Target: a mean nearest-neighbour distance of 1.862 Å for SrTiGeO5 (P2_1/c), within 0.001 Å. Setting: biaxial strain in the (001) plane. Method: MACE-MPA-0+D3(BJ) in MACE 0.3.16. For this, the options are -2.4, -1.2, 0, +1.2 and +2.4 %, with nothing outside that list.

We start at +2.4 %, which gives 1.880 Å. The value so far is too high. Since stretching a crystal usually moves its atoms apart, the next run uses +1.2 %, which gives 1.875 Å.

A linear estimate from the last two runs points to about -1.9 %. The closest setting we can use is -2.4 %, and it gives 1.862 Å. That is within tolerance of the target, so the search stops here after three runs.